### The effective hole mass of crystals that contain hafnium: locating a target value

Among 9 crystals that contain hafnium, one is to be found whose effective hole mass equals 1.9 mₑ within a tolerance of 0.1 mₑ. The candidates are calculated one after another, with r2SCAN in VASP 6.6.1.

The minimum direct gap of each candidate is known from earlier calculations and is listed in the table below.

```
candidate     structure  minimum direct gap (eV)
HfSi2C3            P3m1                     0.85
HfGeO4             Pmmn                     1.77
SrCaHf2O6          Amm2                     4.50
HfO2             rutile                     4.47
Hf2TeN2            Immm                     1.19
HfCd2Cu4SnS8       Amm2                     0.73
HfSiSe4        I4_1/amd                     1.31
ZrHfO4             R-3m                     4.14
HfSnO3              R3m                     3.14
```

Earlier results for crystals that contain hafnium show that those with a larger minimum direct gap mostly have a larger effective hole mass. This is used to guide the choice of the next candidate.

For HfSnO3, taken first, the effective hole mass comes out as 0.9 mₑ. As the result is too low, HfO2 is taken next, its minimum direct gap of 4.47 eV being larger. The calculation gives 1.9 mₑ. This result is within the tolerance of the target, so the search among the crystals is complete.